Out of 13 crystals that contain silver, we want the one with a density of states near the Fermi level of 0.412 states/eV per atom, within 0.020 states/eV per atom. Candidates are calculated in turn with PBE, using ABINIT 10.8.3. The atoms sit where a prior PBEsol relaxation put them. We already have the mean atomic mass of each candidate, shown below.

```
candidate   structure  mean atomic mass (u)
ZnAg        CsCl type                 86.62
LiAg2Sn       Heusler                 85.35
Ti3Ag5         P4/mmm                 85.37
Hf2Ag          I4/mmm                154.95
ZnAg             R-3m                 86.62
AlAg2Pt2As       P4mm                117.97
AlAg2Ir2As       P4mm                117.01
MgAg        CsCl type                 66.09
AgPtW6           Pm-3                175.75
AgSiB        P6_3/mmc                 48.92
ZnAg           P4/mmm                 86.62
AgPbB        P6_3/mmc                108.63
Li2NbAgO4       P-6m2                 34.83
```

Earlier results for crystals that contain silver show that those with a higher mean atomic mass mostly have a higher density of states near the Fermi level. We use this to choose the next candidate.

The first candidate is ZnAg (P4/mmm), and its density of states near the Fermi level comes out as 0.243 states/eV per atom. Below the target, so a higher mean atomic mass is next: AlAg2Ir2As with 117.01 u. Result: 0.192 states/eV per atom. AlAg2Ir2As broke the pattern and moved away from the target. Mean atomic mass is only a guide, and we continue the search. Since that is too low, we choose Hf2Ag, with a higher mean atomic mass of 154.95 u, and obtain 0.409 states/eV per atom. So this crystal is the one we were looking for.